The aim is to find, among 8 crystals that contain barium, one whose band gap equals 2.03 eV within 0.10 eV. Candidates are calculated one at a time with MS2, using GPAW. The crystal structures had been relaxed with PBE before these calculations.

Below, each candidate is listed with its known mean atomic mass.

```
candidate         structure  mean atomic mass (u)
BaRh2B2              I4/mmm                  73.0
Ba2TiSnO6             Fm-3m                  53.7
Ba2SeS3                  P1                  75.0
BaSn                   Cmcm                 128.0
Ba2TiPbO6            P4/mmm                  62.6
BaTiO3     cubic perovskite                  46.6
Ba2CaTeO6              I4/m                  53.8
BaZn2B2              I4/mmm                  57.9
```

Earlier results for crystals that contain barium link a higher mean atomic mass to a smaller band gap in most cases, and the candidates are chosen accordingly.

BaZn2B2 is calculated first and gives a band gap of 0.00 eV. To raise the result, we select BaTiO3, with a lower mean atomic mass of 46.6 u. Its value is 2.08 eV. This crystal is therefore the one sought, found after two runs.